**Adjustment of biaxial strain in the (0001) plane to reach a specified density for CaY2CrO6 (R-3)**

The biaxial strain in the (0001) plane at which the density of CaY2CrO6 (R-3) reaches 4.878 g/cm³, within 0.010 g/cm³, is determined from PBEsol calculations performed with VASP. The accessible settings were limited to -3, -2, -1 and 0 %, and no intermediate values were considered.

The search is started at -2 %, where 5.025 g/cm³ is obtained. Because stretching a crystal usually lowers its density and the current value was too high, -1 % was chosen for the next run, giving 4.954 g/cm³. A linear estimate from the last two runs places the target near +0.1 %, so the closest available setting, 0 %, is used next and yields 4.882 g/cm³. The target of 4.878 g/cm³ is thus met within the tolerance, and no further runs were required.

The runs are summarized below in chronological order.

```
strain (%)  density (g/cm³)
-2                    5.025
-1                    4.954
0                     4.882
```